Among 13 films that contain germanium, one with a density of states near the Fermi level of 0.72 states/eV per atom within 0.04 states/eV per atom is sought. PBEsol calculations in Quantum ESPRESSO, one candidate at a time. The mean nearest-neighbour distance of the candidates, from earlier calculations:

```
candidate          crystal structure                    film  mean nearest-neighbour distance (Å)
TiWGe(10-10)                   P-62m                  18.2 Å                                2.555
MgMnGe(100)                   P4/nmm                   5.7 Å                                2.525
TiSiGe(110)                     F222                   8.4 Å                                2.524
PtGe(001)                       Pnma                   9.1 Å                                2.481
Ti2SiGe(100)                       –  7 Å, Ti at the surface                                2.477
Mn3Ge(111)                Cu3Au type                  10.4 Å                                2.476
WMo2Si2Ge4(001)                 C2/m                  18.7 Å                                2.601
MnNi2Ge(110)                 Heusler                   6.1 Å                                2.423
HfTiGe2(010)                    Amm2                   3.8 Å                                2.657
PtIrSiGe(100)                 Pmn2_1                   5.4 Å                                2.384
CoNiSi2Ge2(11-20)                R3m                   3.9 Å                                2.309
NiPtSiGe(110)                   P4mm                   7.0 Å                                2.413
Si2GeC(100)                    P-4m2                  12.2 Å                                2.052
```

In earlier results for films that contain germanium, mean nearest-neighbour distances and densities of states near the Fermi level mostly rise together: a larger mean nearest-neighbour distance usually means a higher density of states near the Fermi level. This guides the choice. First candidate: TiWGe(10-10), 0.79 states/eV per atom. The result is too high, which points to a smaller mean nearest-neighbour distance. The next candidate is therefore TiSiGe(110), with a mean nearest-neighbour distance of 2.524 Å, and it gives 0.57 states/eV per atom. Since the result falls short, the next pick has a larger mean nearest-neighbour distance: MgMnGe(100) at 2.525 Å, yielding 0.69 states/eV per atom. Close enough to 0.72 states/eV per atom, so this is the crystal sought.